## Selection from crystals of two elements by density of states near the Fermi level

Among 11 crystals of two elements, a crystal with a density of states near the Fermi level of 1.05 states/eV per atom within 0.03 states/eV per atom is sought. The candidates are calculated one after another with PBEsol in Quantum ESPRESSO 7.5.

For each candidate, the volume per atom obtained in earlier calculations is given in the table below.

| candidate | structure | volume per atom (Å³) |
|---|---|---|
| RuW | Imma | 14.84 |
| InBi | P4/nmm | 29.24 |
| Nb4Te3 | R-3m | 20.60 |
| LiPb | CsCl type | 21.61 |
| In2Au | antifluorite | 23.24 |
| LaCo5 | P6/mmm | 13.85 |
| In5Sn | C2/m | 25.37 |
| CuSn4 | Ccce | 23.29 |
| PdPb2 | I4/mcm | 22.87 |
| PtB | P6_3/mmc | 11.04 |
| Ca2Ge | P6_3/mmc | 25.59 |

Among crystals of two elements, a larger volume per atom has been found in earlier results to go mostly with a lower density of states near the Fermi level, and the selection was guided accordingly.

Calculation of PdPb2 as the first candidate yields 0.49 states/eV per atom.

The value is too low, and RuW, having a smaller volume per atom of 14.84 Å³, is therefore examined. It gives 1.07 states/eV per atom.

The target of 1.05 states/eV per atom is reached within the tolerance, and the search was completed after two runs with this crystal.